Target for this series: a maximum zone-centre phonon frequency without LO shift of 503.1 cm⁻¹ for CoSi (P2_13), within 3.0 cm⁻¹, by adjusting the biaxial strain in the (001) plane. Calculations are done with PBEsol in Quantum ESPRESSO 7.5. Calculations could be carried out only at the following settings: -4.5, -3, -1.5 and 0 %.

At 0 %, the result was 437.3 cm⁻¹.

Since the first run already sat at the end of the range and fell short of the target, the only settings left to test are on the opposite side. Setting -1.5 % was taken next and gave 456.9 cm⁻¹.

According to a linear estimate based on the last two runs, the target lies at about -5.0 %. The nearest possible setting is -4.5 %, and it gave 504.2 cm⁻¹.

This result falls within the accepted tolerance around the target of 503.1 cm⁻¹. No further setting was tested.